We ask what pressure brings the density of MgTiO3 (P4mm) to 3.85 g/cm³, allowing a deviation of 0.02 g/cm³. The answer is sought through calculations with LDA in SIESTA. The calculations, however, can be carried out only at the settings 0, 5, 10 and 15 GPa, and the answer must therefore be sought among these values.

We begin at 0 GPa, where the calculation gives 3.45 g/cm³.

It is known that pressure raises the density. With the current value too low, this fixes the side on which the search must continue, and the run with 5 GPa returned 3.62 g/cm³.

A straight line through the last two runs reaches the target at about 11.8 GPa. The nearest available setting is 10 GPa, which gives 3.75 g/cm³.

A linear estimate from the last two results places the target at about 13.8 GPa, so the next run is made at 15 GPa, the closest setting available, and gives 3.86 g/cm³.

This meets the target 3.85 g/cm³ within the tolerance, which concludes the search after four runs.